Screening crystals that contain sulfur by minimum direct gap

Which of 11 crystals that contain sulfur has a minimum direct gap of 2.3 eV, within 0.1 eV? The minimum direct gap is calculated with HSE06@PBE in GPAW, one candidate at a time. Structures were not relaxed with the method used here but earlier, with PBE+D3(BJ).

The mean atomic mass of each candidate is already known and is listed below:

| candidate | structure | mean atomic mass (u) |
|---|---|---|
| ZrHf2Se5S | P3m1 | 97.2 |
| Bi4Te3Se2S | Pm | 140.9 |
| Ga4In4Se5S3 | P3m1 | 76.8 |
| Sn3SeS5 | P3m1 | 66.2 |
| Bi3SbTe3S3 | Pm | 122.8 |
| ZrHf2S6 | P-3m1 | 71.2 |
| ZrSn3Se6S2 | P3m1 | 82.1 |
| Hf4PtSe2S8 | Cm | 88.2 |
| Al6Se5S | Cm | 49.1 |
| GaInS2 | P6_3mc | 62.2 |
| Mo2TeSe2S | P3m1 | 84.9 |

Among crystals that contain sulfur, earlier results show that a higher mean atomic mass mostly goes with a smaller minimum direct gap. We use this to choose the next candidate. The search begins with Bi3SbTe3S3, whose minimum direct gap is 0.5 eV. Too low. A lower mean atomic mass is needed, so Al6Se5S (49.1 u) is next, giving 2.3 eV. Since the result lies within the tolerance, the search is over and this crystal is the one sought.